## Finding the strain along [110] under uniaxial stress at which Pt2Si (I4/mmm) reaches a given Fermi velocity

We searched for the strain along [110] under uniaxial stress that brings the Fermi velocity of Pt2Si (I4/mmm) to 9.85 ×10⁵ m/s within 0.10 ×10⁵ m/s, using rMS-RPBEl in VASP. Runs are available only at -2, -1, 0, +1 and +2 %.

First result: 10.78 ×10⁵ m/s, at -1 %. The value is too high. With only one point, the direction is unclear, so we try +1 %, which gives 9.89 ×10⁵ m/s. The target, 9.85 ×10⁵ m/s, is met within tolerance, and the search ends.